Target: a minimum direct gap of 0.47 eV ± 0.01 eV for PbSe (rock salt). The setting varied is biaxial strain in the (001) plane, and each run is a revTPSS calculation in VASP. The available settings are limited to -2, -1, 0, +1 and +2 %.

Starting at 0 %, the value obtained is 0.36 eV. This is too low, and a single run does not show which direction to take, so a second run is made at -1 %. It gives 0.29 eV. The last two runs, joined by a straight line, point to about +1.6 %. Taking the nearest available setting, +2 %, gives 0.47 eV. As this is close enough to the target of 0.47 eV, no further runs were needed.